Which of 10 crystals that contain scandium has a minimum direct gap of 3.337 eV, within 0.100 eV? The minimum direct gap is calculated for one candidate at a time. The calculations use PBEsol in GPAW. The table below shows the mean nearest-neighbour distance for each candidate. These values come from earlier calculations.

```
candidate  structure  mean nearest-neighbour distance (Å)
ScCdPS           R3m                               2.4806
Sc2AlInN4       Imma                               2.1673
ScIn3N4        Pm-3m                               2.3022
CsRb2ScF6       I4/m                               2.2615
ScAlBi2O6      P-6m2                               2.0469
LaScTa2O8         Cm                               1.9800
ScGeSe2I       I-4m2                               2.6656
ScInTl2F6      Fm-3m                               2.2977
Sc2O3            R3m                               2.0408
La2ScAlO6      P-6m2                               2.0450
```

Earlier results cover crystals that contain scandium. In them, the minimum direct gap is mostly smaller where the mean nearest-neighbour distance is larger. This helps decide which candidate to try. Start with LaScTa2O8. The calculation gives 3.676 eV. This lies above the target. A larger mean nearest-neighbour distance should help. Sc2O3 is taken next, with a mean nearest-neighbour distance of 2.0408 Å. The result is 3.572 eV. A linear estimate points to a mean nearest-neighbour distance of roughly 2.1782 Å. Of the remaining crystals, Sc2AlInN4 is closest, with 2.1673 Å. The calculation gives 0.930 eV. A linear estimate from the last two results gives a mean nearest-neighbour distance of about 2.0521 Å. ScAlBi2O6 is nearest among those left. Its mean nearest-neighbour distance is 2.0469 Å, and it gives 1.506 eV. The value is too low. The next crystal, La2ScAlO6, has a smaller mean nearest-neighbour distance: 2.0450 Å. It gives 3.334 eV. The value lies within the tolerance. The crystal we wanted has been found.